# Minimum direct gap of CsTlF3 (Fm-3m) as a function of biaxial strain in the (110) plane

We determine, with AM05 in VASP 6.6.1, the biaxial strain in the (110) plane at which CsTlF3 (Fm-3m) attains a minimum direct gap of 2.61 eV to within 0.01 eV. Geometries come from an earlier relaxation with PBE. Calculations are available only at -1.6, -0.8, 0, +0.8 and +1.6 %.

A first calculation at −0.8 % yields 2.64 eV.

Too high, but the trend is not yet known. A second run at −1.6 % yields 2.59 eV.

Settings −1.6 % and −0.8 % are neighbours whose results enclose the target of 2.61 eV. Neither is within tolerance, so no setting qualifies. The closest result, 2.59 eV, comes from −1.6 %. A linear estimate places the target at about −1.28 %.